This search covers 10 crystals that contain copper. The goal is a volume per atom of 18.600 Å³ within 0.400 Å³, and candidates are calculated one after another using r2SCAN in the unnamed code.

The candidates and their known mean atomic mass are listed below.

```
candidate,structure,mean atomic mass (u)
Cu3Pd3Sn2,P-6m2,93.4
CuRhMo2,P4mm,89.6
Al3NiCuRu,P4mm,50.7
Al2CoCu,P4/mmm,44.1
Al3Cu,Cmmm,36.1
SrZnCuGe2,I-4m2,72.4
ZnCuSn2O6,R3,46.2
CdCu2SnSeS3,Cm,66.7
Ga3CuAs2Se2,P-4m2,72.6
YScCu2,P4/mmm,65.2
```

For crystals that contain copper, previous results indicate that the volume per atom mostly rises with the mean atomic mass: a higher mean atomic mass tends to mean a larger volume per atom. The choice of candidate follows this trend.

We start with SrZnCuGe2. It gives 19.166 Å³. That is above the target, so the next candidate should have a lower mean atomic mass: CdCu2SnSeS3, whose mean atomic mass is 66.7 u. It gives 21.985 Å³. CdCu2SnSeS3 went the wrong way, contrary to the rule of thumb. Clearly the mean atomic mass does not decide everything here, and we carry on. To bring the value down toward the target, we try a lower mean atomic mass. Al3NiCuRu, at 50.7 u, gives 12.704 Å³. The last two results, joined by a straight line, indicate a mean atomic mass of about 60.9 u. The next candidate is therefore YScCu2, whose mean atomic mass of 65.2 u is closest, and the calculation gives 18.873 Å³. This is close enough to the target, and the search among the candidates ends here after four runs.